A target uniaxial stress for RhRu2 (C2/c) and the strain along [001] under uniaxial stress that yields it

This search concerns RhRu2 (C2/c). We want its uniaxial stress to come to -10.976 GPa, within 1.000 GPa, by choosing the strain along [001] under uniaxial stress. Each setting is calculated with LDA in GPAW. The runs are limited to -2.4, -1.2, +1.2 and +2.4 %.

We begin with -1.2 %. This gives -5.520 GPa. Our value is too high. It is known that more stretching needs more tensile stress. This points to -2.4 % as the next setting. With -2.4 %, the value is -11.482 GPa. The value lies within the tolerance. We stop after two runs. By interpolation between the runs, the value -10.976 GPa lies at about -2.30 %.